Target: a formation energy of −0.298 eV/atom (tolerance 0.050 eV/atom) among 11 crystals of space group I-42m. I run PBEsol in VASP 6.6.1 on one candidate after another. The mean atomic mass of each candidate, known before the search:

```
candidate   mean atomic mass (u)
MnIn2AgSe4                 88.54
In4SbAsP2                  89.74
In4AsP3                    78.39
Rb3TaO8                    47.11
Cu2HgSiS4                  60.50
LaYTi2O6                   41.95
Li2HgSiTe4                 94.12
ZnCu2GeSe4                 72.62
MnCu2SnS4                  53.62
Cs3NbO8                    51.64
SrCaPb2S6                  73.45
```

Among crystals of space group I-42m, a higher mean atomic mass has mostly gone with a higher formation energy in earlier results, so I let the mean atomic mass guide my choice.

I start with Cs3NbO8: −1.514 eV/atom.

Below target, so I go to SrCaPb2S6, with a higher mean atomic mass of 73.45 u, and get −0.844 eV/atom.

Taking the last two results as a straight line, the target lies at a mean atomic mass near 91.22 u, so I calculate In4SbAsP2 (89.74 u) next: −0.141 eV/atom.

Linear estimate: a mean atomic mass of about 86.10 u. Among the remaining crystals MnIn2AgSe4 comes closest at 88.54 u. It gives −0.319 eV/atom.

It matches −0.298 eV/atom within the tolerance, so this is the crystal I wanted.